The question addressed here is which of 14 crystals that contain germanium has a maximum atomic spin moment of 1.65 μB, within 0.20 μB. The maximum atomic spin moment is calculated with PBE in CP2K, one candidate at a time. The calculations were performed on structures relaxed beforehand with PBEsol.

The following table lists the density of states near the Fermi level of the candidates, taken from earlier calculations.

| candidate | structure | DOS within 0.2 eV of the Fermi level (states/eV per atom) |
|---|---|---|
| MnPd2Ge | Heusler | 0.47 |
| VRuGe2 | Heusler | 0.41 |
| V2GeTe4 | I-4m2 | 0.58 |
| MnFeAgGe | F-43m | 0.47 |
| MnAlGe | P4/nmm | 0.47 |
| Co3NiSiGe | P3m1 | 0.67 |
| MnFeGe4 | I422 | 0.51 |
| Co3Ge2S2 | R-3m | 0.52 |
| Mn3MoGe4 | R3 | 0.55 |
| MnFe2CoGe2 | P3m1 | 0.62 |
| V4GeSnC4 | Imm2 | 0.64 |
| MnGa2GeO6 | P-6m2 | 0.10 |
| CaRu2GeO6 | Fm-3m | 1.09 |
| Ti3Co3SiGe2 | P-62m | 0.84 |

The choice is guided by earlier results for crystals that contain germanium, in which those with a higher density of states near the Fermi level mostly have a smaller maximum atomic spin moment.

Starting with MnFe2CoGe2, the calculation gives a maximum atomic spin moment of 3.07 μB.

As the value exceeds the target, the next candidate is chosen with a higher density of states near the Fermi level. This is Ti3Co3SiGe2 (0.84 states/eV per atom), which yields 0.00 μB.

A straight line through the last two results puts the target at a density of states near the Fermi level of about 0.72 states/eV per atom. Co3NiSiGe comes nearest among those left, at 0.67 states/eV per atom. It gives 0.56 μB.

With the value too low, V4GeSnC4 is chosen next for its lower density of states near the Fermi level of 0.64 states/eV per atom. Its result is 1.84 μB.

The result matches the target of 1.65 μB, so this is the crystal that was looked for.